# Crystals of space group P3m1 that contain phosphorus: screening for a target lattice parameter a

This entry records a search among 8 crystals of space group P3m1 that contain phosphorus for one with a lattice parameter a of 3.8677 Å, to within 0.0300 Å. Candidates are calculated one after another using SCAN in GPAW 26.7.0.

The candidates and their known values of the mean atomic mass are listed below.

| candidate | mean atomic mass (u) |
|---|---|
| GaBP2 | 35.62 |
| AlGa2AsP2 | 50.55 |
| GaAlP2 | 39.66 |
| In3SbAsP | 95.35 |
| B2AsP | 31.88 |
| Al3AsP2 | 36.30 |
| In2AsP | 83.88 |
| Al2AsP | 39.96 |

In earlier work on crystals of space group P3m1 that contain phosphorus, crystals with a higher mean atomic mass have mostly shown a larger lattice parameter a. The next candidate is chosen with this in mind.

1. First, Al2AsP was calculated, giving 3.9306 Å.
2. The result exceeds the target. The next candidate is therefore GaBP2, whose mean atomic mass is lower at 35.62 u. Its result was 3.5147 Å.
3. A linear estimate from the last two results placed the target at a mean atomic mass of about 39.30 u. The nearest candidate left was GaAlP2 (39.66 u), which gave 3.8598 Å.

This identifies the crystal in question, and no further candidates were examined.